Using PBE in ABINIT 10.8.3, I searched for the pressure at which AlIr (CsCl type) has a Fermi velocity of 4.53 ×10⁵ m/s, to within 0.01 ×10⁵ m/s. The available runs cover 0, 2.5, 5 and 7.5 GPa and nothing in between.

I start at 2.5 GPa and get 4.44 ×10⁵ m/s.

The result lies below the target. I do not yet know which way to go, so I try 7.5 GPa, which gives 4.62 ×10⁵ m/s.

Drawing a straight line through the last two results puts the target at about 5.0 GPa. At 5 GPa, the nearest setting I can use, the result is 4.53 ×10⁵ m/s.

This lies close enough to the target of 4.53 ×10⁵ m/s, and I stopped after three runs.